## Elastic constant C11 across crystals of space group P-6m2: looking for a match to the target

We looked for a crystal among 9 crystals of space group P-6m2 whose elastic constant C11 is 344.0 GPa, within 10.0 GPa, calculating one candidate at a time using MACE-MPA-0 in MACE 0.3.16. Earlier calculations give the following values of volume per atom for the candidates.

```
candidate  volume per atom (Å³)
TaV2MoP4                  14.15
AlSb2P3                   25.55
YAlN2                     14.32
In2Ni3Pd                  16.68
In3ICl2                   37.46
Zr2HfTaN4                 11.63
Y2AgAuO4                  17.17
Cu3Pd3Sn2                 15.65
Na3BrCl2                  25.09
```

Earlier data on crystals of space group P-6m2 point the way here. Those with a larger volume per atom mostly show a lower elastic constant C11.

A first calculation for In2Ni3Pd yields an elastic constant C11 of 172.7 GPa. The value falls short, which points to a crystal with a smaller volume per atom. Next is Zr2HfTaN4 (11.63 Å³), giving 494.0 GPa. Drawing a straight line through the two most recent results gives a volume per atom of roughly 13.99 Å³. Among those left, TaV2MoP4 (14.15 Å³) is nearest, and its result is 339.6 GPa. The search is finished: this is the crystal that was sought, found after three runs.